Identifying a crystal of specified onset of strong absorption among crystals that contain scandium

Calculations with HSE06, performed in VASP for one candidate at a time, are used to find which of 14 crystals that contain scandium has an onset of strong absorption of 4.8 eV to within 0.2 eV. The candidates and their band gap, as known from earlier calculations, are given in the table below.

| candidate | structure | band gap (eV) |
|---|---|---|
| ScCuS2 | I-42d | 2.268 |
| ScGa3N4 | P-43m | 3.695 |
| Sc3GaN4 | P-43m | 3.294 |
| Sc2CuAgS4 | P222_1 | 2.449 |
| Sc2Ge2O7 | C2/m | 6.377 |
| ScB3N4 | P-43m | 4.236 |
| Sc3Ga5N8 | I-4m2 | 3.381 |
| ScN | zinc blende | 3.642 |
| ScAg2BiS4 | P2/m | 1.630 |
| ScAgS2 | I-42d | 2.867 |
| La2ScAlO6 | R-3 | 6.195 |
| Sc2CuAgS4 | I-4 | 2.506 |
| ScInAg2S4 | P2/m | 2.011 |
| ScAg2AsS4 | P2/m | 0.844 |

The choice of candidates is guided by earlier results for crystals that contain scandium, in which a larger band gap mostly accompanies a higher onset of strong absorption.

The first calculation, for Sc2CuAgS4 (P222_1), gives 3.3 eV. The value is below the target. A larger band gap is therefore sought, and ScB3N4 (4.236 eV) is calculated next, giving 4.9 eV. This crystal therefore meets the target of 4.8 eV, and the search concludes after two runs.